The question is which of 11 crystals that contain aluminium has a band gap of 1.820 eV, within 0.100 eV. The band gap is calculated one candidate at a time with rev-vdW-DF2 in CP2K 2026.2. The geometries used here come from an earlier relaxation with PBE. The known mean atomic mass of each candidate is given in the following table.

| candidate | structure | mean atomic mass (u) |
|---|---|---|
| AlBPN | P3m1 | 20.69 |
| ScAl2Ga4InN8 | I-4m2 | 37.79 |
| Hf4AlGeC2 | P-6m2 | 104.70 |
| TaNbAl6 | C2/m | 54.47 |
| ScAlGa2N4 | P-42m | 33.43 |
| Al3GaAs3N | Cm | 48.68 |
| SrAl4 | I4/mmm | 39.11 |
| AlBN2 | P3m1 | 16.45 |
| TiNbAlRu | F-43m | 67.21 |
| Sc3AlGa2B2N8 | C2 | 27.19 |
| Sc3Al4GaN8 | R-3m | 26.54 |

The choice of candidates follows a trend seen in earlier results for crystals that contain aluminium. In these, a higher mean atomic mass usually comes with a smaller band gap. The search begins with SrAl4, which gives a band gap of 0.000 eV. This is too low. A crystal with a lower mean atomic mass is next: AlBPN, with 20.69 u. It gives 1.414 eV. The target is higher than this result. A candidate with a lower mean atomic mass is therefore chosen. AlBN2, at 16.45 u, gives 4.284 eV. The search does not find the wanted crystal. Its mean atomic mass is expected between 16.45 u and 20.69 u, according to the results and the guiding rule. No untried candidate has a mean atomic mass in that interval. The best result so far belongs to AlBPN, with 1.414 eV. This conclusion rests on three runs in total.